The question addressed here is what biaxial strain in the (0001) plane gives HfSnSe2S2 (P-3m1) a mean nearest-neighbour distance of 2.6107 Å, allowing a deviation of 0.0007 Å. It is answered by calculations with r2SCAN+D3(BJ) in GPAW. Calculations are available only at -1.5, -1, -0.5 and 0 %.

At 0 %, the initial calculation yields 2.6196 Å.

The result up to this point is too high. Given that stretching a crystal usually moves its atoms apart, the setting −0.5 % is taken next, and it gives 2.6150 Å.

The last two runs, joined by a straight line, point to approximately −0.97 %. At −1 %, the closest available setting, the value is 2.6105 Å.

This agrees with the target of 2.6107 Å within the tolerance, and the search ends after three runs.

All of the runs discussed so far are collected in the table below, in chronological order.

<table>
<tr><th>strain (%)</th><th>mean nearest-neighbour distance (Å)</th></tr>
<tr><td>0</td><td>2.6196</td></tr>
<tr><td>−0.5</td><td>2.6150</td></tr>
<tr><td>−1</td><td>2.6105</td></tr>
</table>